**Matching a wanted band gap within crystals that contain germanium**

Goal: find, among 8 crystals that contain germanium, one with a band gap of 1.175 eV (±0.100 eV). Each candidate is calculated in turn with PBEsol in VASP. Previous calculations provide the mean nearest-neighbour distance for each candidate, listed below.

| candidate | structure | mean nearest-neighbour distance (Å) |
|---|---|---|
| W2SiGeO8 | Pmmm | 1.862 |
| MgZn3Si2Ge2N8 | P1 | 1.846 |
| CsPtGe3 | I4mm | 2.746 |
| Ba2SiGeO6 | Fm-3m | 2.046 |
| Mg2SiGeO6 | R3 | 1.853 |
| Ti2V3Ge3 | P6_3/mcm | 2.490 |
| YFe2Ge2 | I4/mmm | 2.462 |
| LiGe2N3 | Cmc2_1 | 1.865 |

Earlier results for crystals that contain germanium show that a larger mean nearest-neighbour distance mostly goes with a smaller band gap, which guides the choice here.

I started with CsPtGe3. Its band gap comes out as 0.000 eV. Fell short. Next, Ti2V3Ge3, whose mean nearest-neighbour distance is smaller at 2.490 Å, gives 0.000 eV. As the value fell short of the target, Ba2SiGeO6, whose mean nearest-neighbour distance is smaller at 2.046 Å, was calculated next and gave 0.268 eV. Too low. A smaller mean nearest-neighbour distance should help, so the next candidate is LiGe2N3, with a mean nearest-neighbour distance of 1.865 Å. It gives 2.920 eV. Short answer: no hit. If the results so far and the search rule hold, the wanted crystal should have its mean nearest-neighbour distance between 1.865 Å and 2.046 Å, and the untried candidates all lie outside that range. Closest result: Ba2SiGeO6 with 0.268 eV.